The task is to find the biaxial strain in the (001) plane that gives Al4As3P (Cm) a maximum zone-centre phonon frequency without LO shift of 416.7 cm⁻¹, to within 1.0 cm⁻¹. The runs use PBEsol in VASP. Calculations are available only at the following settings: -2.25, -1.5, -0.75 and 0 %.

We start at 0 % and obtain 404.4 cm⁻¹. The opening run took the outermost setting and fell short of the target. This leaves a single direction open. Moving to -1.5 % gives 414.8 cm⁻¹. The last step went the right way but not far enough, so -2.25 % comes next. It gives 420.2 cm⁻¹. Between the neighbouring settings -2.25 % and -1.5 % the result passes the target value of 416.7 cm⁻¹, but neither lies within the tolerance. The best available setting is -1.5 %, which gives 414.8 cm⁻¹. Interpolating linearly puts the target at about -1.76 %.